# Finding a crystal with a chosen band gap among crystals of space group Amm2

Out of 14 crystals of space group Amm2, we look for one with a band gap of 3.21 eV, within 0.10 eV, and compute the band gap one candidate at a time with WC in SIESTA. We take the crystal structures as relaxed beforehand with r2SCAN, and compute everything here on top of them.

We start with what we have, the mean atomic mass of every candidate:

| candidate | mean atomic mass (u) |
|---|---|
| Zr2HfSiO8 | 43.1 |
| Li8GeSnO8 | 20.8 |
| KLaHf2O6 | 63.1 |
| KHf2FeO6 | 54.8 |
| Ta3CN2 | 97.1 |
| Zr2HfVO8 | 45.0 |
| ScNbPb2O6 | 64.8 |
| TaWMo | 153.6 |
| Ba2TaBiO6 | 76.1 |
| AgRu5WMo | 111.6 |
| Sr2HfTiO6 | 49.8 |
| PbZrO3 | 69.3 |
| La2InSi | 105.2 |
| KHf2AsO6 | 56.7 |

Here the mean atomic mass helps us. For crystals of space group Amm2, earlier results show that a higher mean atomic mass mostly means a smaller band gap, so we pick candidates accordingly. Our first calculation, for ScNbPb2O6, gives a band gap of 2.73 eV. That lands too low. We choose KHf2FeO6, which has a lower mean atomic mass of 54.8 u, and get 0.54 eV. Here KHf2FeO6 pulls us away from the target, contrary to what mean atomic mass suggests. So mean atomic mass is not all that matters, and we continue. Since we're below the target, we try Li8GeSnO8, with its lower mean atomic mass of 20.8 u. It gives 3.28 eV. That matches what we want, so this crystal is our answer.